The search covers 13 crystals with the cubic perovskite structure that contain sulfur and looks for a volume per atom of 19.22 Å³, allowing 0.10 Å³. Candidates are calculated singly with PBE, using VASP.

For all candidates the mean atomic mass is known in advance, as the following table shows.

```
candidate	mean atomic mass (u)
TiSeS3	44.60
CsWS3	82.59
MgVS3	34.29
NbVS3	48.01
ZnAuS3	71.71
NaRuS3	44.05
SiSbS3	49.20
RbVS3	46.52
EuYS3	67.41
TmZnS3	66.10
TlRuS3	80.33
PdPtS3	79.54
VSeS3	45.22
```

The choice is guided by earlier results for crystals with the cubic perovskite structure that contain sulfur, where the volume per atom is mostly larger when the mean atomic mass is higher. The first calculation, for VSeS3, yields 18.92 Å³. Since the result lies below the target, a crystal with a higher mean atomic mass is taken next: NbVS3, at 48.01 u, which gives 18.72 Å³. For NbVS3 the value moved away from the target, which the rule of thumb did not predict. The mean atomic mass therefore does not decide the outcome alone, and the search continues. Since the result lies below the target, a crystal with a higher mean atomic mass is taken next: SiSbS3, at 49.20 u, which gives 19.15 Å³. With this value the crystal meets the requirement, and no further candidates need to be calculated.